**Finding the share of Zr replaced by Nb at which ZrC (rock salt) reaches a target shear modulus**

The question: at which share of Zr replaced by Nb does the shear modulus of ZrC (rock salt) reach 171.8 GPa, within 2.0 GPa? We answer it with PBEsol calculations in Quantum ESPRESSO. The setting is limited to a fixed set. It can take 0, 25, 50 and 100 %, and nothing in between.

The search begins at 50 %, where the value is 198.8 GPa. The result lies above the target. To see which way to move, we run at 25 %. The value there is 187.2 GPa. That moved toward the target but did not reach it. We continue to 0 %, which gives 170.5 GPa. The result lies within the tolerance, so the search is over. Interpolated between runs: 171.8 GPa at about 1.9 %.